**Screening crystals of two elements for a required maximum zone-centre phonon frequency without LO shift**

The task is to find which of 13 crystals of two elements has a maximum zone-centre phonon frequency without LO shift of 276.06 cm⁻¹, within 9.00 cm⁻¹. The maximum zone-centre phonon frequency without LO shift is computed with PET-MAD-S 1.6 in UPET, one candidate at a time.

For each candidate we already have the mean nearest-neighbour distance from previous calculations, as listed here:

| candidate | mean nearest-neighbour distance (Å) |
|---|---|
| SnC7 (R3) | 1.655 |
| Al2Pd (antifluorite) | 2.562 |
| CuS (P4_2/mmc) | 2.280 |
| Mg3Cu5 (Amm2) | 2.578 |
| YAg (Cmcm) | 3.026 |
| Mg3Bi2 (P-3m1) | 2.956 |
| Ti3W4 (Fmmm) | 2.728 |
| Ag3Sn (Pmmn) | 2.958 |
| NbMo3 (P4/mmm) | 2.762 |
| NbW (Cmmm) | 2.787 |
| YAs (rock salt) | 2.910 |
| PdSe (NiAs type) | 2.650 |
| Nb2W3 (I4/mmm) | 2.773 |

Among crystals of two elements, a larger mean nearest-neighbour distance has mostly gone with a lower maximum zone-centre phonon frequency without LO shift in earlier results, and this guides which candidate to try next.

1. The calculation for Mg3Bi2, our first candidate, returns 229.60 cm⁻¹.
2. Since the value is too low, the next choice is YAs, whose mean nearest-neighbour distance of 2.910 Å is smaller. It yields 180.07 cm⁻¹.
3. YAs did not follow the rule of thumb and moved the result away from the target. We continue, keeping in mind that mean nearest-neighbour distance is not the whole story. Since the value is too low, the next choice is Nb2W3, whose mean nearest-neighbour distance of 2.773 Å is smaller. It yields 218.40 cm⁻¹.
4. According to a straight line through the two most recent results, the target corresponds to a mean nearest-neighbour distance of about 2.567 Å. The candidate closest to this value is Al2Pd, with 2.562 Å, and it produces 273.33 cm⁻¹.

This crystal falls within the tolerance of the target, so the search ends with it.